How the biaxial strain in the (0001) plane controls the Young's modulus of SiC (wurtzite)

The question here is at which biaxial strain in the (0001) plane the Young's modulus of SiC (wurtzite) reaches 433.2 GPa, within 2.0 GPa, and we answer it with PBEsol calculations in Quantum ESPRESSO 7.5. Keep in mind, though, that runs are possible at 0, +1, +2 and +3 % and nowhere in between.

Our opening run at +2 % yields 407.4 GPa.

The value falls short, and with only one point we don't know which way to go. A second run at +3 % gives 393.1 GPa.

A straight line through the last two runs reaches the target at about +0.2 %. The nearest setting we can use is 0 %, and it gives 434.2 GPa.

So we have hit the target of 433.2 GPa within the tolerance, and it took three runs in total.